**Search over pressure for a target mean nearest-neighbour distance of Ti4AlSiC2 (Pm)**

Calculations with PBE in SIESTA 5.4.2 are used to find the pressure at which the mean nearest-neighbour distance of Ti4AlSiC2 (Pm) comes to 2.122 Å, within 0.003 Å. Only the settings 0, 5, 10, 15 and 20 GPa are available for the runs.

A first run was made at 0 GPa, giving 2.184 Å. Because pressure usually brings the atoms closer together, a value that is too high indicates on which side the next setting should lie. The run is therefore made with 5 GPa. It gives 2.167 Å. A straight line through the last two runs reaches the target at about 18.2 GPa. The nearest available setting, 20 GPa, was run next and gave 2.123 Å. The result lies within the tolerance of the target, and no further runs are made. In total, three runs were required.

All completed runs are given in the following table, listed in the order in which they were made.

```
pressure (GPa)  mean nearest-neighbour distance (Å)
0                                             2.184
5                                             2.167
20                                            2.123
```